**Lattice parameter a of TaVCrC (P-3m1) as a function of pressure**

This section determines the pressure at which the lattice parameter a of TaVCrC (P-3m1) reaches 2.912 Å, within 0.004 Å. The question is answered by calculations with LDA in VASP. For this purpose, computations are limited to the values 0, 3, 6 and 12 GPa.

An initial calculation at 0 GPa yields 2.940 Å.

It is known that pressure usually shortens the lattice parameters. As the value at this stage is too high, the search proceeds to 6 GPa, which gives 2.919 Å.

Since the previous change was in the right direction but too small, the setting is advanced to 12 GPa, where the result is 2.900 Å.

Between the neighbouring settings 6 GPa and 12 GPa the computed value passes through the target of 2.912 Å, but neither calculation comes within the tolerance. The best available result is that of 6 GPa, at 2.919 Å, while a linear estimate between the two places the target near 8.2 GPa.

The table that follows lists each run in the order in which it was made.

| pressure (GPa) | a (Å) |
|---|---|
| 0 | 2.940 |
| 6 | 2.919 |
| 12 | 2.900 |